The question here is which of 13 crystals that contain tantalum has a density of states near the Fermi level of 0.719 states/eV per atom, within 0.030 states/eV per atom. We calculate the density of states near the Fermi level one candidate at a time with r2SCAN in VASP.

To guide the choice we have the mean atomic mass for all candidates, as listed here.

| candidate | structure | mean atomic mass (u) |
|---|---|---|
| TaPd8 | I4/mmm | 114.70 |
| TiTaCo3Ru3 | P-4m2 | 88.60 |
| TaCo6W | P4/mmm | 89.80 |
| TaNb2N3 | I4/mmm | 68.13 |
| TaCo2Sn | Heusler | 104.38 |
| TiTa2VC4 | P4/mmm | 63.59 |
| Ta2Nb3As5 | R-3m | 101.52 |
| TaMo2CN2 | Amm2 | 68.81 |
| TaNbC2 | Imm2 | 74.47 |
| Sr2TaSnO6 | P4/mmm | 57.09 |
| TaVN2 | P-6m2 | 64.98 |
| TaVCN | P3m1 | 64.48 |
| HfTa2NbC4 | Pmm2 | 85.17 |

For crystals that contain tantalum, earlier results suggest that a higher mean atomic mass mostly goes with a higher density of states near the Fermi level. That tells us which candidate to try. We start with TiTa2VC4, and its density of states near the Fermi level comes out as 0.392 states/eV per atom. This is below the target. The next crystal is HfTa2NbC4, whose mean atomic mass of 85.17 u is higher. It gives 0.307 states/eV per atom. HfTa2NbC4 doesn't follow the rule of thumb, since its result lies further from the target. So there is more to it than the mean atomic mass. With the value below the target, TaPd8 is tried next for its higher mean atomic mass of 114.70 u. The result is 0.716 states/eV per atom. That settles it: this is the crystal we were looking for, found after three runs.